This section looks for one among 10 crystals of space group I4/mmm with a band gap of 3.4 eV, within 0.2 eV. Candidates are calculated one at a time with HSE06 in VASP.

The following table collects known values. It lists the mean nearest-neighbour distance of each candidate, as found in earlier calculations.

\begin{tabular}{lr}
\hline
candidate & mean nearest-neighbour distance (Å) \\
\hline
MgGe2SeS2 & 2.6831 \\
HfPb2Se4 & 2.6687 \\
Ca2SiO4 & 1.9433 \\
MgPb2SeS2 & 2.6990 \\
NbAl3 & 2.7041 \\
AlO & 1.9166 \\
Sr2TiO4 & 2.1061 \\
Sr2SnO4 & 2.1445 \\
Ca2HfO4 & 2.0779 \\
TiAl3 & 2.6987 \\
\hline
\end{tabular}

Earlier work on crystals of space group I4/mmm gives a rule. A larger mean nearest-neighbour distance mostly means a smaller band gap. The search follows this rule.

The search begins with TiAl3, which gives 0.0 eV.

This is too low. So the next candidate should have a smaller mean nearest-neighbour distance. It is Sr2TiO4, with a mean nearest-neighbour distance of 2.1061 Å. It gives 3.5 eV.

This is the crystal that was looked for. The search ends here.